This search uses r2SCAN in GPAW 26.7.0 to find out at which biaxial strain in its plane the minimum direct gap of MoTeS (single layer) comes to 1.35 eV, within 0.02 eV. The available settings are limited to -2, -1, 0, +1 and +2 %.

Run one is at 0 % and comes out at 1.46 eV. This is too high, and the right direction is not yet known. At -1 %, the second run gives 1.56 eV. The last two runs, joined by a straight line, suggest about +1.1 %. At +1 %, the nearest setting on offer, the result is 1.36 eV. This result is within tolerance, and the search is done.

Here are all the runs from above, in the order they were carried out.

| strain (%) | minimum direct gap (eV) |
|---|---|
| 0 | 1.46 |
| -1 | 1.56 |
| 1 | 1.36 |